This search targets a minimum direct gap of 0.355 eV (within 0.009 eV) for Al2SbAs (P3m1), varying the biaxial strain in the (0001) plane. All runs use PBEsol in VASP. Runs can be performed at -3, -2, -1 and 0 %, but not at any intermediate setting.

We start at 0 %, which gives 0.276 eV. Starting from an extreme setting, the first result came out too low. This leaves the settings on one side only, and the next run, with −2 %, yields 0.380 eV.

The results at −2 % and 0 % bracket the target. At −1 %, between the two, we obtain 0.334 eV. The search ends without a match. Results for −2 % and −1 %, two adjacent settings, enclose 0.355 eV but both miss the tolerance. We report −1 %, at 0.334 eV, as the closest, and estimate from a straight line that the target would be reached at about −1.5 %.